# Finding the pressure that gives TaNbN2 (P-6m2) a chosen Fermi velocity

The question is which pressure brings the Fermi velocity of TaNbN2 (P-6m2) to 4.670 ×10⁵ m/s, within 0.010 ×10⁵ m/s. Calculations with PBEsol in Quantum ESPRESSO 7.5 answer it. Runs are possible only at 0, 3, 6 and 12 GPa.

Run one is at 12 GPa. It gives 4.929 ×10⁵ m/s. The first setting lay at the edge of the range. The resulting value was too high. The search could only continue in one direction. It continued with 3 GPa. The value there is 4.742 ×10⁵ m/s.

Fitting a straight line to the last two points puts the target at about -0.5 GPa. The run at 0 GPa, the nearest option, gives 4.676 ×10⁵ m/s. This is within the tolerance. The search ends.